Using VASP with LAK, the workflow calculates the band gap of 11 crystals that contain indium one by one until it finds a value of 2.71 eV, within 0.10 eV. Before these calculations, the crystal structures had been relaxed with a different method, PBEsol.

Already known for every candidate, the mean atomic mass is given in the following table.

| candidate | structure | mean atomic mass (u) |
|---|---|---|
| GaIn2N3 | P3m1 | 56.9 |
| InSb | Cmcm | 118.3 |
| InAuPd3 | Cm | 126.2 |
| Sc3AlGaInN6 | Cm | 35.9 |
| AlInSbAs | Pm | 84.6 |
| InSe | Pnnm | 96.9 |
| In5SbAs4 | R3m | 99.6 |
| In3Bi2Sb | P3m1 | 147.4 |
| InSbS4 | Cmmm | 60.8 |
| In6SbAsP4 | Pm | 84.1 |
| Al2InN3 | Cm | 35.1 |

Since, among crystals that contain indium, the band gap has mostly been smaller where the mean atomic mass is higher, the workflow takes this into account when choosing the next candidate.

The search starts with GaIn2N3, and the calculation gives 0.59 eV. Since the result lies below the target, a crystal with a lower mean atomic mass is taken next: Al2InN3, at 35.1 u, which gives 2.75 eV. Since the result lies within the tolerance around the target of 2.71 eV, this crystal is the one sought, and the search is complete.